# Searching crystals of space group P2_1 for a wanted density

The question is which of 12 crystals of space group P2_1 reaches a density of 7.9 g/cm³ within 0.2 g/cm³. Each candidate gets its own PET-MAD-S 1.6 calculation in UPET 0.3.1. I already have the mean atomic mass for all candidates, as follows.

```
candidate	mean atomic mass (u)
Ge5Pb	95.1
AlGaO3	28.9
PdRuSiGe	77.1
ZrHfO4	55.6
Ru2SiGe	75.7
YAlGaN3	37.9
GeCN2O	25.7
Pd2SiGe	78.4
CoIrSiGe	88.0
Pd2Bi2TeSe	139.6
NaAgGeS3	49.9
ScTaO4	48.3
```

The choice is guided by earlier results for crystals of space group P2_1, where a higher mean atomic mass has mostly come with a higher density.

The first run, on AlGaO3, gives 3.5 g/cm³. The value falls short, so the next candidate is CoIrSiGe, with the higher mean atomic mass of 88.0 u. I get 11.3 g/cm³. Going by a straight line through the last two results, the target lies near a mean atomic mass of 62.2 u. The closest remaining candidate is ZrHfO4, at 55.6 u, which gives 7.9 g/cm³. The result is close enough to 7.9 g/cm³, which makes this the crystal I was after.